At which share of As replaced by P does the lattice parameter b of As3H5O10 (P-1) reach 5.6569 Å, within 0.0070 Å? Calculations with rev-vdW-DF2 in VASP 6.6.1 answer this. Runs can only be done at 0, 33.3, 66.7 and 100 %. Nothing in between is available.

The first run, at 100 %, gives 5.5713 Å. Run 1 was at an end of the available range. The value was too low. The search continues on the one remaining side. Setting 33.3 % gives 5.6590 Å. This meets the tolerance, which ends the search after two runs. Between the runs, interpolation gives about 34.9 % as the point of exactly 5.6569 Å.